Among 9 crystals of space group R3, we look for a band gap of 2.5 eV within 0.1 eV, calculating one candidate after another with MS2 in VASP. The crystal structures had been relaxed with PBEsol before these calculations. The mean atomic masses of the candidates, known in advance, are:

| candidate | mean atomic mass (u) |
|---|---|
| Sc2AlGaO6 | 28 |
| Ta3V3GaGe | 105 |
| Mg2ZrTiO6 | 28 |
| Os4Si3Ge | 115 |
| Li2NbBiO6 | 41 |
| Li2TaNbO6 | 38 |
| V2InTlO6 | 52 |
| NaLiTaNbO6 | 40 |
| Zn2GeSnO6 | 42 |

Among crystals of space group R3, a higher mean atomic mass has mostly gone with a smaller band gap in earlier results, and the search uses this as a guide. We begin with NaLiTaNbO6, which gives 3.4 eV. Too high. The next choice is V2InTlO6, whose mean atomic mass of 52 u is higher, and its result is 2.6 eV. This is within the tolerance, so this crystal is the one sought.